For BN (P6_3/mmc), we look for the pressure at which the volume per atom comes to 8.692 Å³, allowing a deviation of 0.020 Å³. Each run uses rev-vdW-DF2 in VASP 6.6.1. Calculations are available only at the following settings: 0, 0.5, 1 and 2 GPa.

Starting at 2 GPa, the calculation yields 8.517 Å³. So far the result is too low. We know that pressure lowers the volume per atom. Following that, the next run uses 0.5 GPa and yields 8.808 Å³.

Drawing a straight line through the last two points gives an estimate of about 1.10 GPa. We run the nearest setting, 1 GPa, and get 8.699 Å³. Since this result is within the tolerance of the target, no further run is needed.